Among 11 crystals of space group P6/mmm, one with a volume per atom of 8.198 Å³, within 0.300 Å³, is sought. Calculations with PBEsol in VASP 6.6.1 are run one candidate at a time. The candidates and their known mean atomic masses are listed below.

```
candidate,mean atomic mass (u)
YSi2,48
LaRe3Si2,126
Hf4Tl3,190
LiHgC12,25
LaNi2Si3,57
Nb,93
YRu3Si2,75
AgC6,26
Li4CuAsF3,25
LiC6,11
LiPt5,164
```

Among crystals of space group P6/mmm, a higher mean atomic mass mostly goes with a larger volume per atom. This follows from earlier results and guides the search.

We start with YSi2, which gives 18.612 Å³.

Since the value is too high, we move to a lower mean atomic mass. The candidate is LiC6 (11 u), which gives 8.396 Å³.

This crystal is the one we looked for. The search ends here.